Searching crystals that contain magnesium for a chosen effective electron mass

Using PBEsol in the unnamed code, we search 12 crystals that contain magnesium for one with an effective electron mass of 0.49 mₑ, allowing a deviation of 0.02 mₑ. Candidates are calculated one at a time. For each candidate we already have the band gap from previous calculations:

| candidate | structure | band gap (eV) |
|---|---|---|
| CaMgAlAgS4 | I-4 | 2.147 |
| Mg2Zn3CdO6 | R3 | 1.200 |
| Mg6TeS5 | C2 | 2.461 |
| MgPbO3 | R3c | 0.996 |
| MgBe4CdTe6 | P3 | 2.016 |
| LaMg2TaO6 | C2/m | 3.105 |
| SrMg2F6 | P-3m1 | 5.955 |
| MgZn3Te4 | P6_3mc | 1.385 |
| Mg2GaAgTe4 | I-42m | 1.182 |
| MgZnCd2TeSe3 | P1 | 1.025 |
| Na4Mg4Sb3P | Cm | 0.423 |
| MgHfO3 | I4/mcm | 1.995 |

For crystals that contain magnesium, a larger band gap has mostly gone together with a larger effective electron mass in earlier results, and this helps us decide which candidate to try.

1. For Mg6TeS5, the first candidate, the calculated effective electron mass is 0.26 mₑ.
2. The value falls short of the target, so we go to a larger band gap. For SrMg2F6 (band gap 5.955 eV), the result is 0.49 mₑ.

This result meets the tolerance, so this crystal is the one we wanted.